Here we search for one setting. What share of Al replaced by Ga brings the lattice parameter c of AlAgSe2 (P-4m2) to 6.383 Å? We accept any result within 0.002 Å. The runs use SevenNet 0.13.0 with SevenNet-0. Keep in mind that we cannot pick any setting we like. Runs exist for 0, 33.3, 66.7 and 100 % and nothing else.

Run one, at 66.7 %, gives 6.372 Å.

The value is below the target. With a single point we cannot yet see the direction. We try 33.3 %. The result is 6.383 Å.

That is within the tolerance, so the search ends.